Mg (hcp): share of Mg replaced by Al needed for a given mean nearest-neighbour distance

For Mg (hcp), the question is which share of Mg replaced by Al gives a mean nearest-neighbour distance of 2.835 Å within 0.010 Å. Each run is a PBEsol calculation in SIESTA. The answer is limited to the computed settings, which are 0, 25, 50, 75 and 100 %.

First run: 0 %, giving 3.159 Å. A value above the target at the end of the range leaves only one direction open. The run with 25 % comes next and gives 3.056 Å. Drawing a straight line through the last two runs puts the target near 79 %. The closest available setting is 75 %, which gives 2.866 Å. The change was in the right direction but too small. A run further on, at 100 %, gives 2.811 Å. Between the neighbouring settings 75 % and 100 %, the result crosses the target of 2.835 Å, but both values miss the tolerance. Closest is 100 %, giving 2.811 Å. A straight line through the two results meets the target at roughly 89 %.